### Biaxial strain in the (10-10) plane as a handle on the mean nearest-neighbour distance of Cs2PtC2 (P-3m1)

Here's a search for the biaxial strain in the (10-10) plane at which Cs2PtC2 (P-3m1) has a mean nearest-neighbour distance of 2.2529 Å (tolerance 0.0020 Å). All runs are PBE, done in Quantum ESPRESSO. Keep in mind that runs are only possible at -2.25, -1.5, -0.75 and 0 %, so the answer has to be one of those settings.

Starting at -1.5 %, the result is 2.2298 Å. As the value is too low and stretching a crystal usually moves its atoms apart, the search shifts to -0.75 %. That run gave 2.2411 Å.

Going by a straight line through the previous two points, the target should be near +0.03 %. At 0 %, the nearest setting on offer, the result is 2.2521 Å. That sits within the tolerance of the target, so no further runs are needed. Total: three runs.